**Search over pressure for the target lattice parameter a of Al2GaInN4 (I-4)**

At which pressure does the lattice parameter a of Al2GaInN4 (I-4) come to 4.5182 Å, within 0.0040 Å? Calculations with PBE+D3 in CP2K answer this. The accessible settings are limited to 0, 2.5, 5, 7.5 and 10 GPa.

At 0 GPa, the first result is 4.5926 Å.

The current value is too high. Since pressure usually shortens the lattice parameters, the next run uses 5 GPa. It gives 4.5521 Å.

By a linear estimate, the target lies at about 9.2 GPa. Running at the nearest available setting, 10 GPa, gives 4.5161 Å.

This is within tolerance of the target, and the search ends.